**Screening crystals of space group Cmmm for a target volume per atom**

Which of 16 crystals of space group Cmmm has a volume per atom within 0.3 Å³ of 13.3 Å³? Candidates are calculated one by one with PBEsol in GPAW 26.7.0. For each candidate, the mean atomic mass is available in advance:

| candidate | mean atomic mass (u) |
|---|---|
| NbMo3 | 95.19 |
| W3MoSi8 | 72.68 |
| TiPbO4 | 53.18 |
| TiWO4 | 49.28 |
| TaAlS4 | 56.03 |
| HfSnO4 | 60.20 |
| LuNbO4 | 55.31 |
| NbW3 | 161.11 |
| NbNF | 41.97 |
| MnCu3 | 61.39 |
| NbBiO4 | 60.98 |
| MnPt7 | 177.56 |
| Cr2MoO9 | 28.66 |
| InAg | 111.34 |
| Cu5Pt | 85.47 |
| TaPF | 76.97 |

In earlier results for crystals of space group Cmmm, the mean atomic mass and the volume per atom mostly rise together: a higher mean atomic mass comes with a larger volume per atom. This is used to select candidates.

The first candidate is HfSnO4, with a volume per atom of 12.4 Å³. Below target. Next is W3MoSi8, chosen for its higher mean atomic mass (72.68 u), with the result 13.4 Å³. This crystal is the one that was looked for, and the search ends here.